# Band gap among crystals of space group Imma

Target: band gap of 2.553 eV, tolerance 0.200 eV, among 9 crystals of space group Imma. Band gap is computed per candidate, using rSCAN in VASP 6.6.1. The crystal structures used here had been relaxed with PBEsol. Known mean atomic mass for each candidate:

| candidate | mean atomic mass (u) |
|---|---|
| SiO2 | 20.03 |
| SrSnO3 | 50.87 |
| SrZrO3 | 45.37 |
| TiTaC | 80.28 |
| Ca3SiO | 32.86 |
| SrFePt | 112.85 |
| SrPtRu | 127.92 |
| Ca3GeO | 41.77 |
| MgTiPtO4 | 47.32 |

Earlier results on crystals of space group Imma show a trend: where mean atomic mass is higher, band gap is mostly smaller. Candidates are chosen with this in mind.

Starting point SrZrO3, result 4.144 eV. Result too high. Next candidate SrSnO3, mean atomic mass 50.87 u, higher than before. Result 2.507 eV. This crystal meets the target within tolerance. The search stops here.